The question is at which strain along [100] under uniaxial stress the volume per atom of Nb2VWO8 (Pm) reaches 11.090 Å³, within 0.007 Å³. Calculations with PBEsol in the unnamed code provide the answer. Calculations are available only at -3, -1.5, 0, +1.5 and +3 %, so the search is confined to these settings.

The search begins at 0 %, where the value is 11.039 Å³.
Because stretching a crystal usually gives it more volume, a result that is too low points to the side of the range where +3 % lies, and the run at that setting gave 11.092 Å³.
This lies within the tolerance, and the search ended there.